At which biaxial strain in the (10-10) plane does SiC (P6_3mc) reach a volume per atom of 10.45 Å³, within 0.02 Å³? We answer this with PET-MAD-S 1.6 calculations in UPET. Runs can only be done at -1, -0.5, 0, +0.5 and +1 %.

At 0 %, the first result is 10.36 Å³.
Next comes +0.5 %, chosen because stretching a crystal usually gives it more volume and the value so far is too low. This run gives 10.44 Å³.
The search ends at +0.5 % with 10.44 Å³, after two runs.